# Finding the pressure that gives Ag2Au3Pt4Sn3 (P-3m1) a set volume per atom

The pressure is sought at which the volume per atom of Ag2Au3Pt4Sn3 (P-3m1) comes to 17.06 Å³ (tolerance 0.04 Å³). Method: PBEsol in VASP 6.6.1. The search is restricted to the settings 0, 3, 6 and 9 GPa.

A first run at 0 GPa yields 17.40 Å³.

Value too high. Since pressure lowers the volume per atom, next: 3 GPa, giving 17.06 Å³.

This is within the tolerance of the target, so the search ends.